# Identification of a crystal with a given surface energy among films that contain gallium

The search concerned 11 films that contain gallium. A surface energy of 0.91 J/m², with a tolerance of 0.05 J/m², was to be found, and the candidates were calculated one at a time at the PBEsol level with the unnamed code. The mean nearest-neighbour distance of each candidate is known from earlier calculations and is listed below.

| candidate | crystal structure | film | mean nearest-neighbour distance (Å) |
|---|---|---|---|
| SrZnGaPt(11-20) | R3m | 4.4 Å | 2.63 |
| AlGa4Sb5(11-20) | R3m | 6.5 Å | 2.65 |
| ScGaIn2N4(11-20) | R-3m | 6.4 Å | 2.06 |
| Ga3AlN4(010) | Cm | 7.9 Å | 1.87 |
| GaIn3N4(11-20) | R3m | 6.9 Å | 2.02 |
| BaZnGaPt(11-20) | R3m | 8.8 Å | 2.68 |
| Ga5SbAs2P2(100) | Imm2 | 8.0 Å | 2.41 |
| AlGa4InAs6(010) | Cm | 18.2 Å | 2.45 |
| GaIn2AsN2(010) | Imm2 | 3.7 Å | 2.07 |
| TaGaO4(001) | P2/c | 7.4 Å | 1.90 |
| Ga5AsP4(010) | Cm | 5.8 Å | 2.35 |

For films that contain gallium, it was found earlier that the surface energy is mostly lower where the mean nearest-neighbour distance is larger. This trend is used in selecting candidates. The calculations began with Ga3AlN4(010), whose surface energy came out as 2.01 J/m². The value exceeds the target. Accordingly, AlGa4InAs6(010), whose mean nearest-neighbour distance is larger at 2.45 Å, was calculated next and yielded 0.66 J/m². A linear estimate from the last two results indicated a mean nearest-neighbour distance of about 2.34 Å. The nearest remaining candidate, Ga5AsP4(010) (2.35 Å), yielded 0.89 J/m². This crystal meets the tolerance and is recorded as the result of the search, which required three runs.